Search for the biaxial strain in the (0001) plane at which Bi3Te2Se (P3m1) reaches a target mean nearest-neighbour distance

At which biaxial strain in the (0001) plane does the mean nearest-neighbour distance of Bi3Te2Se (P3m1) reach 3.029 Å, within 0.001 Å? Calculations with PET-MAD-S 1.6+D3(BJ) in UPET answer this. No settings other than -2.4, -1.6, -0.8 and 0 % are available for runs.

At 0 % the result is 3.041 Å. The value so far is too high. Since stretching a crystal usually moves its atoms apart, the next run uses −1.6 %, which gives 3.028 Å. This meets the target within the tolerance. The search ends after two runs. Interpolation between the runs puts exactly 3.029 Å at about −1.477 %.